For CsSnI3 (cubic perovskite), we search for the isotropic strain that gives a width of the top valence band of 1.71 eV within 0.02 eV, calculating each setting with PBE in the unnamed code. Keep in mind that calculations are available only at 0, +0.6, +1.2, +1.8 and +2.4 %, so the answer has to be one of these settings.

We start at 0 % and obtain 2.03 eV.
Result of the first run, at an extreme setting: too high. Settings on one side are therefore excluded, and +0.6 % is run next. It gives 1.92 eV.
Drawing a straight line through the last two results, we expect the target at about +1.75 %. The nearest setting we can use is +1.8 %, and it gives 1.72 eV.
The result lies within the tolerance, and we are done.